The task was to determine the biaxial strain in the (001) plane that brings the minimum direct gap of Mg3ZnO4 (Pm-3m) to 3.55 eV within 0.01 eV. I used PBEsol in Quantum ESPRESSO for this. Only the settings -3, -2, -1 and 0 % can be run, and no values in between.

The first run, at 0 %, gave 3.39 eV. -1 % was tried next, because the first run, made at the end of the range of settings, gave a value that was too low and left candidates on one side only. It gave 3.47 eV. A linear estimate from the last two runs places the target at about -2.0 %. I ran the nearest available setting, -2 %, and obtained 3.56 eV. With this result the target is met within the tolerance, after three runs.